I am searching 11 crystals of space group P4/nmm for a Fermi velocity of 3.7 ×10⁵ m/s, within 0.1 ×10⁵ m/s, calculating one candidate at a time with PBE in FLEUR. The structures are not relaxed at this level. I took them from a PBEsol relaxation done beforehand. Candidates with their mean atomic mass, known in advance:

```
candidate	mean atomic mass (u)
ZrCd	101.82
InBi	161.90
InCu	89.18
CuW	123.69
TiAg	77.87
TiAu	122.42
TiS	39.96
GaBi	139.35
CoCu	61.24
ZrS	61.64
CuMo	79.75
```

From what I have seen before for crystals of space group P4/nmm, the mean atomic mass and the Fermi velocity tend to rise together. I pick candidates on that basis.

The first candidate is CuW, and its Fermi velocity comes out as 4.0 ×10⁵ m/s. That is too high, so next is a crystal with a lower mean atomic mass: TiAu, at 122.42 u. It gives 4.3 ×10⁵ m/s. With TiAu the result got further from the target, so the mean atomic mass alone does not decide it. To bring the value down I chose ZrCd, whose mean atomic mass of 101.82 u is lower. Its result is 3.7 ×10⁵ m/s. That matches 3.7 ×10⁵ m/s within tolerance, so I have my crystal.